Among 14 crystals of space group R-3, the task is to identify a crystal whose band gap equals 2.80 eV within 0.20 eV. Each candidate in turn is calculated with RPBE in GPAW 26.7.0. All structures entering these calculations had previously been relaxed with PBE. The mean atomic mass of every candidate is already known and is listed in the following table.

| candidate | mean atomic mass (u) |
|---|---|
| RbAsF6 | 34 |
| AlGaO3 | 29 |
| La2CoNiS6 | 59 |
| KAsF6 | 29 |
| Li2TaVO6 | 34 |
| CsAsF6 | 40 |
| CoCu5Sn6 | 91 |
| GaInO3 | 47 |
| AlIn3O6 | 47 |
| Li2IrOsO6 | 49 |
| Li2TaSbO6 | 41 |
| Li2TaAsO6 | 37 |
| Li2TaPO6 | 32 |
| TlAsF6 | 49 |

Among crystals of space group R-3, earlier results show that those with a higher mean atomic mass mostly have a smaller band gap. This trend guided the choice of candidates. The search begins with AlIn3O6, for which the calculation gives 1.64 eV. As this is below the target, the next candidate is Li2TaAsO6, whose mean atomic mass of 37 u is lower. Its calculation yields 2.67 eV. This value meets the target within the tolerance, so this crystal is the one being looked for.